The task is to find the biaxial strain in the (100) plane for which the band gap of ZrGe3O8 (C222) equals 2.55 eV, allowing 0.01 eV. Runs are done with PBEsol in VASP. Calculations are limited to the settings -3, -2, -1 and 0 %.

First run at -1 %: 2.62 eV. Since the value is too high and one run cannot show the trend, a run at 0 % follows. It gives 2.56 eV. Inside the tolerance, so search finished. Total: two runs.